# Finding the strain along [1-100] under uniaxial stress at which TiO2 (P3_121) reaches a set volume per atom

Problem: at which strain along [1-100] under uniaxial stress does the volume per atom of TiO2 (P3_121) reach 19.70 Å³, within 0.01 Å³? Calculations with PBEsol in VASP answer this. Only the following settings are available: -0.8, 0, +0.8 and +1.6 %.

To begin, +1.6 % is tried, giving 19.77 Å³. Here the value is too high. It is known that stretching a crystal usually gives it more volume, so 0 % is chosen next. The run gives 19.70 Å³. Here the result meets the target of 19.70 Å³ within the tolerance, and the search is finished.